I looked for the biaxial strain in the (001) plane that brings the effective hole mass of HfMoO5 (Pm) to 2.068 mₑ, within 0.009 mₑ, using PBEsol in VASP. For reference, the setup only allows runs at -1.5, -0.75, 0, +0.75 and +1.5 %.

The first run, at 0 %, gives 1.954 mₑ. That's too low, and from one run there's no telling which way to go, so the second run is at -0.75 %. It gives 1.920 mₑ. The value moved away from the target, so +0.75 %, on the other side, is next. The result is 1.993 mₑ. From the last two runs, a linear estimate gives about +2.29 %. The next run is at +1.5 %, the closest setting available, and it gives 2.063 mₑ. Good enough, as it's inside the tolerance, and the search ends there.